I am searching 8 films that contain sulfur for an ionisation energy of 5.301 eV, within 0.060 eV, calculating one candidate at a time with PBE+D3(BJ) in CP2K 2026.2. Before these runs, the structures were relaxed with PBEsol. The band gap for every candidate is known from previous runs. Here they are:

```
candidate,crystal structure,film,band gap (eV)
CuAsS(010),Pnma,5.6 Å,0.897
Zn3HgS4(11-20),P3m1,3.9 Å,2.558
ZnSiCS(11-20),R3m,8.2 Å,0.780
ZnS(11-20),wurtzite,5.7 Å,2.868
CdPbS2(10-10),R-3m,3.5 Å,0.614
MgS(110),rock salt,11.0 Å,1.618
Zn3TeSeS(11-20),P3m1,8.1 Å,2.001
AlGaS3(010),Cm,5.4 Å,1.716
```

From what I have seen before for films that contain sulfur, the band gap and the ionisation energy tend to rise together. I pick candidates on that basis. The first candidate is AlGaS3(010), and its ionisation energy comes out as 5.739 eV. The result is above the target, so I picked CuAsS(010), with a smaller band gap of 0.897 eV. Result: 4.940 eV. That is too low, so next is a crystal with a larger band gap: MgS(110), at 1.618 eV. It gives 5.310 eV. MgS(110) meets the target with 5.310 eV, after three runs.